**Finding the biaxial strain in the (0001) plane that gives AlBPN (P3m1) a target density**

This search looks for the biaxial strain in the (0001) plane that brings the density of AlBPN (P3m1) to 3.055 g/cm³, to within 0.008 g/cm³, using r2SCAN calculations in VASP. Calculations can be performed at -3, -2, -1 and 0 % only.

A first calculation at 0 % gives 3.001 g/cm³.

The current value is too low. Since stretching a crystal usually lowers its density, the next run uses -1 %, which gives 3.053 g/cm³.

The target of 3.055 g/cm³ is met within the tolerance after two runs.